The question is at which pressure the density of LiInCuS3 (Imm2) comes to 4.40 g/cm³, within 0.02 g/cm³. The runs use PBEsol in CP2K 2026.2. The choice of setting is limited to 0, 1.5, 3, 4.5 and 6 GPa.

First run at 0 GPa. Result: 4.19 g/cm³.

The value is too low. We know that pressure raises the density. So we move to 1.5 GPa. The result is 4.30 g/cm³.

Drawing a straight line through the last two results points to about 2.9 GPa. The next run is at 3 GPa, the nearest possible. It gives 4.39 g/cm³.

The target 4.40 g/cm³ is met within the tolerance. The search ends here.